The task is to find, among 12 crystals that contain cobalt, one with a density of 10.068 g/cm³ to within 0.200 g/cm³. Candidates are calculated one by one with PBEsol in SIESTA. The mean atomic mass of each candidate is already known and is listed below.

```
candidate    structure  mean atomic mass (u)
Co3Pd2            C2/m                    78
Nb6CoCu           Pm-3                    85
Co3PtRuSi10       Imm2                    50
Co4SiGe         Pmn2_1                    56
Zr4Co4Bi3Sb      P-43m                   112
CoNiPt2Si2         R3m                    94
Hf2CoPt2Si4       Imm2                   102
Zr3CoPd2Ge3       Amm2                    85
Co2Pt2Si3Ge         Pm                    83
InCoNi        P6_3/mmc                    77
Co3NiRuSi10       Imm2                    41
Mg2Co3Ni3C2       Pmmm                    43
```

For crystals that contain cobalt, earlier calculations indicate that the density is mostly higher where the mean atomic mass is higher. The selection of candidates follows this trend.

Starting with Co4SiGe, one obtains 8.623 g/cm³.

The result falls short of the target. The next candidate is therefore InCoNi, whose mean atomic mass is higher at 77 u, and it yields 9.497 g/cm³.

A straight line through the last two results puts the target at a mean atomic mass of about 91 u. Of the candidates left, CoNiPt2Si2 comes nearest (94 u), and it gives 11.067 g/cm³.

Drawing a straight line through the two latest results gives a mean atomic mass of roughly 83 u. Co2Pt2Si3Ge, with 83 u, is nearest among those remaining and returns 10.200 g/cm³.

That result is within the tolerance, and this crystal is therefore the one sought.